# On the strain along [100] under uniaxial stress needed for a given uniaxial stress in Y2ScAlGaN5 (Cm)

At which strain along [100] under uniaxial stress does the uniaxial stress of Y2ScAlGaN5 (Cm) reach -2.911 GPa, within 0.400 GPa? Calculations with PBEsol in Quantum ESPRESSO 7.5 answer this. Runs could be performed at -1.5, -0.75, +0.75 and +1.5 % and at no other settings.

The search begins at +0.75 %, which gives 1.995 GPa. The value so far was too high. Since more stretching needs more tensile stress, the next run moved to -1.5 %, which gave -3.949 GPa.

With the target bracketed by the runs at -1.5 % and +0.75 %, the next choice is -0.75 %. It gives -1.987 GPa. No setting met the target. The neighbouring settings -1.5 % and -0.75 % bracket the target of -2.911 GPa, but neither result falls within the tolerance. The closer of the two is -0.75 %, with -1.987 GPa, and a straight line between the two results reaches the target at about -1.10 %.